Finding the strain along [1-100] under uniaxial stress that gives TiVCN (R3m) a target Fermi velocity

This work finds, by RPBE calculations with SIESTA, the strain along [1-100] under uniaxial stress for which the Fermi velocity of TiVCN (R3m) equals 4.30 ×10⁵ m/s to within 0.01 ×10⁵ m/s. Prior to these calculations, the geometries were relaxed using PBEsol. Within this study, simulations are restricted to -2, -1, 0, +1 and +2 %.

Initially, at 0 %, the value is 4.38 ×10⁵ m/s. This is too high, and one run does not indicate the direction, so a second run at -2 % follows. It gives 4.41 ×10⁵ m/s. Going back the other way to +1 % gives 4.34 ×10⁵ m/s. Linear estimation from the last two points suggests about +2.7 %, so +2 % is run next, yielding 4.29 ×10⁵ m/s. The result agrees with the target of 4.30 ×10⁵ m/s within the tolerance, and the search is complete.